Our aim is to tune the biaxial strain in the (001) plane until the density of TaAl5CuMo (P4/mmm) equals 6.729 g/cm³ within 0.020 g/cm³, with every step computed using r2SCAN in VASP 6.6.1. The calculations, however, can only be carried out at -3, -2, -1 and 0 %, and at no other settings.

The search opens with a run at 0 %, and the result is 6.589 g/cm³. The result up to this point is too low. It is known that stretching a crystal usually lowers its density, so the setting has to be shifted accordingly, and with -1 % the calculation gives 6.690 g/cm³.

Moving further in the same direction, to -2 %, follows from the last step having come up short. The result there is 6.797 g/cm³. No available setting reaches the target. The two neighbouring settings -2 % and -1 % bracket 6.729 g/cm³, yet both results miss it by more than the tolerance. Of these, -1 % comes closest with 6.690 g/cm³, and a linear interpolation places the target at about -1.4 %.